Which of 8 crystals that contain chlorine has a band gap of 2.519 eV, within 0.100 eV? We calculate the band gap one candidate at a time with PBE0 in PySCF. A relaxation with r2SCAN provides the crystal structures for these calculations. Each candidate comes with a known mean atomic mass, listed below.

| candidate | structure | mean atomic mass (u) |
|---|---|---|
| CuCl | zinc blende | 49.50 |
| LiCl | rock salt | 21.20 |
| CsSnBrCl2 | P4/mmm | 80.48 |
| K3I2Cl | P-3m1 | 67.76 |
| AgCl | rock salt | 71.66 |
| LaTeCl | P4/nmm | 100.65 |
| CuCl | wurtzite | 49.50 |
| CsCdCl3 | cubic perovskite | 70.33 |

The choice follows a trend from earlier results for crystals that contain chlorine: where the mean atomic mass is higher, the band gap is mostly smaller.

The first candidate is LiCl, and its band gap comes out at 8.548 eV.

The last value lies above the target, so the next candidate needs a higher mean atomic mass. We choose AgCl (71.66 u), which gives 2.528 eV.

The result identifies this crystal as the one sought, which completes the search.